A target effective hole mass among crystals that contain arsenic

Calculations with rVV10 in the unnamed plane-wave code are run on one candidate at a time to find which of 14 crystals that contain arsenic has an effective hole mass of 0.21 mₑ, within 0.03 mₑ. Values of the minimum direct gap for all candidates, taken from earlier calculations, appear in the following table.

| candidate | structure | minimum direct gap (eV) |
|---|---|---|
| B6AsN5 | R32 | 1.650 |
| ScPbAsI2 | P-6m2 | 0.842 |
| AsSe2 | C2 | 0.802 |
| GaAsP2Se6 | R3 | 0.826 |
| GeAs2Te2S2 | R3m | 0.432 |
| PbAs2Te2S2 | R-3m | 0.360 |
| AsTeI | P3m1 | 0.963 |
| BiSbAs2O8 | Pm | 3.093 |
| Ge2As2Te5 | P-3m1 | 0.412 |
| Ga2B2AsN3 | Pmm2 | 1.116 |
| AlB5As6 | P-62m | 0.628 |
| AlBAs2 | Amm2 | 0.746 |
| LuPbAsI2 | P-6m2 | 0.811 |
| GaAsP2S6 | R3 | 1.258 |

Among crystals that contain arsenic, earlier results indicate that a larger minimum direct gap mostly goes with a larger effective hole mass, so the search was steered by the minimum direct gap of each candidate.

For Ga2B2AsN3, the first crystal tried, the result is 1.51 mₑ. That result is too high, so the next candidate is a crystal with a smaller minimum direct gap: PbAs2Te2S2, whose minimum direct gap is 0.360 eV. It gives 0.22 mₑ. With this the search ended, since this crystal meets the target of 0.21 mₑ, after two runs in total.